The task is to find the strain along [11-20] under uniaxial stress at which HfTiCN (R-3m) has a volume per atom of 10.860 Å³, to within 0.010 Å³. The answer is sought through PET-OMAD-S calculations in UPET. Only the settings -2, -1, 0, +1 and +2 % may be used for the runs.

Starting at 0 %, one obtains 10.746 Å³.
The last value was too low, and stretching a crystal usually gives it more volume. Accordingly, +1 % is tried next and yields 10.801 Å³.
Linear estimation from the last two runs suggests +2.1 %. Taking the nearest available setting, +2 %, one obtains 10.858 Å³.
This falls within the tolerance of the target, so the search ends.

The following table gives every run, in the sequence in which it was performed.

| strain (%) | volume per atom (Å³) |
|---|---|
| 0 | 10.746 |
| 1 | 10.801 |
| 2 | 10.858 |